The aim here is to find the biaxial strain in the (010) plane at which the minimum direct gap of BiSBr (Pnma) equals 1.87 eV to within 0.01 eV. The calculations use PBE+D3(BJ) as implemented in CP2K 2026.2. Calculations are available only at -2, -1, 0, +1 and +2 %.

At +2 %, the starting point, the value is 1.95 eV. A value that is too high at the extreme setting of the range leaves only one direction open. The search continued with 0 % and obtained 1.90 eV. A straight line through the previous two results crosses the target at about -1.2 %. Taking the nearest available setting, -1 %, yields 1.87 eV. With this result inside the tolerance, the search is complete.

For reference, the runs described above are listed below in the sequence in which they were made.

```json
[
  {"strain (%)": 2, "minimum direct gap (eV)": 1.95},
  {"strain (%)": 0, "minimum direct gap (eV)": 1.90},
  {"strain (%)": -1, "minimum direct gap (eV)": 1.87}
]
```